**Search over strain along [110] under uniaxial stress for a target minimum direct gap in GeO2 (rutile)**

The aim here is to find the strain along [110] under uniaxial stress at which GeO2 (rutile) has a minimum direct gap of 1.91 eV, within 0.01 eV. The minimum direct gap was calculated with r2SCAN-L in VASP. Only the settings -2, -1, 0, +1 and +2 % are accessible in these calculations.

We started at 0 %, which gives 1.80 eV. This falls short of the target. A second run, at -1 %, is needed to see which way the value moves, and it gives 1.86 eV. Fitting a straight line to the last two points gives an estimate of about -1.8 %. The next run is at the nearest available setting, -2 %, and gives 1.91 eV. The result falls within the tolerance, which completes the search after three runs.